Electron affinity of films that contain aluminium: search for a set value

We seek, among 13 films that contain aluminium, one whose electron affinity is 3.82 eV within 0.06 eV, calculating the electron affinity of one candidate at a time with HSE06@PBE in GPAW. Structures: relaxed with PBE before these calculations. For each candidate, the band gap is already available from earlier calculations:

| candidate | crystal structure | film | band gap (eV) |
|---|---|---|---|
| Al2InN3(11-20) | P3m1 | 4.9 Å | 1.83 |
| Al4GaP5(100) | I-4 | 13.1 Å | 1.49 |
| Al2SbAs(11-20) | R3m | 10.6 Å | 1.11 |
| Al2GaP2N(100) | I-4m2 | 7.3 Å | 1.66 |
| InAlN2(11-20) | P3m1 | 5.0 Å | 1.68 |
| AlBPN(11-20) | P3m1 | 6.3 Å | 2.72 |
| AlGaInP3(010) | Cm | 6.0 Å | 1.35 |
| Al2InAs2P(100) | Imm2 | 8.2 Å | 1.92 |
| LiAlO2(11-20) | R-3m | 5.7 Å | 5.17 |
| AlGa2As2P(100) | Imm2 | 4.0 Å | 2.57 |
| Li3Al2GaO6(10-10) | P31m | 13.9 Å | 3.47 |
| AlIn2N3(100) | – | 10 Å, In at the surface | 1.79 |
| Al5B5As2N8(11-20) | – | 7 Å, As at the surface | 2.42 |

Among films that contain aluminium, a larger band gap has mostly gone with a smaller electron affinity in earlier results. The choice of candidate follows this trend.

Run 1, AlBPN(11-20): 3.03 eV. Since the last result is too low, the next candidate has a smaller band gap: AlGaInP3(010), at 1.35 eV, giving 4.57 eV. Linear estimate from the last two results: band gap about 2.02 eV. Closest remaining candidate: Al2InAs2P(100), at 1.92 eV. Result: 3.79 eV. The target is 3.82 eV, and this crystal meets it. Total: three runs.